This section follows a search for the pressure at which the mean nearest-neighbour distance of CaS (rock salt) equals 2.789 Å within 0.003 Å, using PBE+D3(BJ) in CP2K 2026.2. It is worth keeping in mind that the runs are limited to a fixed set of settings, namely 0, 1, 2 and 4 GPa.

We start at 0 GPa and obtain 2.818 Å. Our current result is too high. We know from physics that pressure usually brings the atoms closer together. This points to 1 GPa as the next setting, and the calculation gives 2.804 Å. A linear estimate based on the last two runs places the target at roughly 2.1 GPa. At 2 GPa, the closest setting we can use, the result is 2.790 Å. This result is close enough to the target of 2.789 Å, and the search stops after three runs.

The following table summarises the runs made, keeping the order in which they were done.

| pressure (GPa) | mean nearest-neighbour distance (Å) |
|---|---|
| 0 | 2.818 |
| 1 | 2.804 |
| 2 | 2.790 |